The task is to find, among 12 crystals that contain aluminium, one with a volume per atom of 16.56 Å³ within 0.80 Å³. The volume per atom is calculated with LDA in VASP, candidate by candidate.

The candidates and their known mean atomic masses are listed below.

| candidate | structure | mean atomic mass (u) |
|---|---|---|
| GaAlAs2 | Pmn2_1 | 61.6 |
| YAlO3 | P6_3/mmc | 32.8 |
| GaAl3As4 | R3m | 56.3 |
| AlIn2Sb3 | I-4m2 | 103.7 |
| Al3InN4 | P3m1 | 31.5 |
| Zn2Al3 | P-3m1 | 42.3 |
| Al2GaSb2As | Imm2 | 73.7 |
| Al2Ga3In3Sb8 | Cm | 98.9 |
| LaAlSi | I4_1md | 64.7 |
| Al3RhIr2 | P4/mmm | 94.7 |
| MnAlFe2 | Heusler | 48.4 |
| Al3InAs4 | Pmm2 | 61.9 |

Earlier results for crystals that contain aluminium show that those with a higher mean atomic mass mostly have a larger volume per atom. This guides the choice. We start with GaAlAs2. Its volume per atom comes out as 22.29 Å³. Too high. We move to a lower mean atomic mass and take Zn2Al3 (42.3 u), which gives 16.77 Å³. This is the crystal that was looked for, and the search ends.